We look for the biaxial strain in its plane at which the minimum direct gap of WMoS4 (single layer) reaches 2.1 eV, within 0.1 eV, using GFN1-xTB in tblite 0.8.0. We can run at -2, -1, 0, +1 and +2 % only.

We start at 0 % and obtain 1.8 eV. That is too low, and one run does not show which way to go, so a second run follows at -1 %. It gives 1.9 eV. Next, a linear estimate: about -3.0 %. The nearest available setting is -2 %, and it gives 2.1 eV. The target of 2.1 eV is thus met within the tolerance after three runs.